Finding the biaxial strain in the (11-20) plane that gives Zn2TeS (P3m1) a target maximum zone-centre phonon frequency without LO shift

To find the biaxial strain in the (11-20) plane at which Zn2TeS (P3m1) has a maximum zone-centre phonon frequency without LO shift of 309 cm⁻¹ (within 1 cm⁻¹), I ran a series of PBEsol calculations in GPAW. Please keep in mind that only -2.25, -1.5, -0.75 and 0 % can be computed. Intermediate settings are not accessible.

At 0 %, the calculation gives 298 cm⁻¹. Since the starting point was an extreme setting and the result was too low, the search can only move in one direction. The next candidate is -1.5 %, and it yields 309 cm⁻¹. The search ends here, with 309 cm⁻¹ at -1.5 %, after two runs.